In this example, the question is which of 10 crystals of three elements has a Debye temperature of 678.02 K, within 20.00 K. We calculate the Debye temperature for one candidate at a time, using optPBE-vdW in VASP. Before we start, let's look at the mean nearest-neighbour distance of each candidate, as found in earlier calculations.

| candidate | structure | mean nearest-neighbour distance (Å) |
|---|---|---|
| BaSiO3 | cubic perovskite | 2.0737 |
| InNi2Au | P4/mmm | 2.7308 |
| ZnBeTe2 | P3m1 | 2.5289 |
| Ca3PbF8 | Pm-3m | 2.4240 |
| InCu2Au | P4/mmm | 2.7912 |
| NaAlTe2 | I-42d | 2.7677 |
| NbAlO4 | P2_12_12 | 1.9335 |
| InAuPd2 | P4/mmm | 2.8767 |
| InCuO2 | R-3m | 1.9500 |
| CaPb3F8 | Pm-3m | 2.4777 |

What do earlier results for crystals of three elements tell us? Mostly, a larger mean nearest-neighbour distance goes together with a lower Debye temperature, and we will let this guide the choice.

The first candidate is InNi2Au, and its Debye temperature comes out as 287.58 K. Because the result is too low, we choose InCuO2, whose mean nearest-neighbour distance of 1.9500 Å is smaller. Its result is 334.11 K. This is too low, so a crystal with a smaller mean nearest-neighbour distance is taken next: NbAlO4, with 1.9335 Å. It gives 689.25 K. Here we have found the crystal we wanted, after three runs.